PET-OMAD-S calculations in UPET are used to find the thickness of a film with (11-20) faces at which the mean nearest-neighbour distance of MgS2 (R-3m) equals 2.2376 Å to within 0.0008 Å. Runs are available at 4, 10, 15.9 and 21.9 Å and at no other settings.

Starting at 21.9 Å, we get a result of 2.2400 Å. With the first run at a limit of the range and its value too high, the remaining choices all lie on one side. The run at 10 Å yields 2.2284 Å. We next run at 15.9 Å, which lies between 10 Å and 21.9 Å, since the target falls between their results. The outcome is 2.2380 Å. This is within the tolerance, so the search is complete.